**Finding the share of S replaced by Se that gives AlAgS2 (P3m1) a chosen lattice parameter c**

For AlAgS2 (P3m1), which share of S replaced by Se gives a lattice parameter c of 6.81 Å, within 0.01 Å? We answer this with calculations in VASP 6.6.1, using SCAN+rVV10. Runs are possible at 0, 5.56, 12.5 and 25 % and at no other settings.

Starting at 12.5 %, we obtain 6.85 Å. The value is too high. A single run cannot tell us in which direction to move, so we try 25 % next, which gives 6.88 Å. Going in that direction made matters worse. A run at 5.56 %, on the other side, gives 6.83 Å. The last step went the right way but not far enough, so the next run is at 0 %, further on. It gives 6.81 Å. The value lies inside the tolerance, so the search finishes with four runs.